Search over biaxial strain in the (100) plane for a wanted minimum direct gap of Ge (P4_32_12)

It was to be found at which biaxial strain in the (100) plane the minimum direct gap of Ge (P4_32_12) comes to 0.787 eV, within 0.020 eV. For this, calculations were run with TASK in VASP 6.6.1. The crystal structures had been relaxed with HSE06 before these calculations were made. Only -1.5, 0, +1.5 and +3 % are available as settings for these runs.

A value of 1.130 eV was obtained from the first run, at -1.5 %. Since the first run already used an extreme setting and its value came out too high, the search could only continue in one direction. The next run was made at 0 %, which gave 1.076 eV. This moved toward the target but not far enough, and the next run was made further on, at +1.5 %. It gave 0.951 eV. A straight line through the last two runs reaches the target at about +3.5 %. The nearest available setting, +3 %, was run next and gave 0.793 eV. The tolerance is met by this value, so the search was concluded.

The runs referred to above are summarised in the following table, in the order in which they were performed.

```
strain (%)	minimum direct gap (eV)
-1.5	1.130
0	1.076
1.5	0.951
3	0.793
```